Calculations with WC in SIESTA, one candidate at a time, look for a minimum direct gap of 0.59 eV within 0.10 eV among 12 crystals that contain gallium. Geometries come from a relaxation with r2SCAN.

Candidates and their known mean atomic mass:

```
candidate      structure  mean atomic mass (u)
Al3GaIn2As3P3         Cm                 58.17
ScGaN2              C2/m                 35.67
KGaSiO4             P6_3                 28.70
Al2Ga2InN5           R3m                 37.83
AlGaIn2N4            I-4                 47.80
Al2Ga3InN6            Cm                 38.50
Ga2BP3             I-4m2                 40.53
YGaInN3             Imm2                 52.58
Ga2O3               R-3c                 37.49
Na3GaF6            Fm-3m                 25.27
Al2GaIn2P5           R3m                 50.82
Y2GaInO6              R3                 45.83
```

Previous results for crystals that contain gallium mostly pair a higher mean atomic mass with a smaller minimum direct gap, and candidates are chosen accordingly.

First candidate: Al2GaIn2P5, 1.15 eV. Above the target, so a higher mean atomic mass is tried next. YGaInN3, at 52.58 u, gives 0.63 eV. Close enough to 0.59 eV, so this is the crystal sought.